For PbTe (rock salt), a band gap of 0.81 eV is wanted, within 0.02 eV. The thickness of a film with (110) faces that gives it is found from PBEsol calculations in VASP 6.6.1. Runs are possible only at 4.6, 9.1, 13.7 and 18.2 Å.

The search is started at 18.2 Å. The result is 0.64 eV.

Too low a value was returned by the first run. That run had been made at an extreme setting. For this reason the remaining candidates all lie on one side, and 9.1 Å is taken next. The result is 0.81 eV.

This lies within the tolerance of the target. The search is finished after two runs.